We want to find the pressure that brings the band gap of AlGa2N3 (P3m1) to 2.74 eV, give or take 0.02 eV, using PBE in CP2K 2026.2. We took structures that had already been relaxed with PBEsol. Runs can be done at 0, 4, 8, 12 and 16 GPa, but not at any setting in between or beyond.

We start at 0 GPa and get 2.38 eV. The first run used the setting at one end of the range, and its value came out too low. That leaves only settings on one side, so the next run uses 8 GPa. It gives 2.63 eV. A linear estimate from the last two runs points to about 11.5 GPa. We use 12 GPa, the nearest setting we can run, and obtain 2.74 eV. That is close enough to the target of 2.74 eV, so the search ends after three runs.